# Matching a required effective hole mass within crystals of space group R-3m

Which of 12 crystals of space group R-3m has an effective hole mass of 0.343 mₑ, within 0.060 mₑ? The effective hole mass is calculated with r2SCAN in GPAW, one candidate at a time. The band gap of each candidate is known from earlier calculations and is listed in the following table.

```
candidate	band gap (eV)
La4HfTi3O14	3.40
TlBiS2	0.66
Ba2CaB2O6	4.98
CsICl2	2.55
NaSbN2	2.28
CsBiF4	5.14
ScAgO2	2.50
K3Cu3As2	1.46
Tl2CdSe2O6	3.43
SnCN2	0.52
HfSnO4	2.96
ScTlSe2	0.88
```

In earlier results for crystals of space group R-3m, the band gap and the effective hole mass mostly rise together: a larger band gap is accompanied by a larger effective hole mass. The choice of candidates follows this trend.

The first candidate is CsICl2, and its effective hole mass comes out as 1.475 mₑ. As the value lies above the target, SnCN2 is selected, having a smaller band gap of 0.52 eV. It gives 0.349 mₑ. The crystal looked for is thus identified, its result matching the target of 0.343 mₑ.